We want the pressure at which InCdCuO3 (P3m1) has a volume per atom of 10.72 Å³, to within 0.07 Å³. The runs below use PBEsol in Quantum ESPRESSO. Keep in mind that the calculations are available at 0, 5, 10, 15 and 20 GPa and at no other settings.

A first calculation at 0 GPa returns 12.07 Å³.

The current value is too high, and pressure lowers the volume per atom. This points to 10 GPa as the next setting. The run gives 11.30 Å³.

Right direction, not far enough. At 15 GPa, further along, we get 11.01 Å³.

Fitting a straight line to the last two runs gives about 20.0 GPa. The nearest available setting, 20 GPa, yields 10.75 Å³.

This falls inside the tolerance, so no further runs are needed. In total the search took four runs.

Below is the complete list of runs, kept in the order in which they were done.

\begin{tabular}{lr}
\hline
pressure (GPa) & volume per atom (Å³) \\
\hline
0 & 12.07 \\
10 & 11.30 \\
15 & 11.01 \\
20 & 10.75 \\
\hline
\end{tabular}